The task: find the biaxial strain in the (001) plane at which Si2GeC (P-4m2) has a strain normal to the plane of 0.78 %, to within 0.20 %. We compute with LDA in VASP. Only -2, -1, +1 and +2 % are available as settings for the runs.

The search begins at -2 %, which gives 1.68 %. The current result is too high. We use the fact that a crystal that is stretched in a plane usually gets thinner across it and choose +1 % as the next setting. This run gives -0.83 %. The last two runs, joined by a straight line, reach the target near -0.9 %. The run at -1 %, the nearest setting, returns 0.70 %. This matches the target 0.78 % within the tolerance, so no further run is needed. The search uses three runs.